## Finding the biaxial strain in the (001) plane at which Cd5HgSe3S3 (Cm) reaches a set volume per atom

Question: which biaxial strain in the (001) plane gives Cd5HgSe3S3 (Cm) a volume per atom of 26.603 Å³, within 0.030 Å³? It is answered by runs with PBEsol in VASP 6.6.1. The setting must be one of 0, +1, +2 and +3 %, as no other runs are possible.

Run one is made at +2 % and gives 26.971 Å³. The value so far is too high. Since stretching a crystal usually gives it more volume, the next setting is 0 %, which gives 26.604 Å³. The run at 0 % gives 26.604 Å³ and so meets the target. The search needed two runs.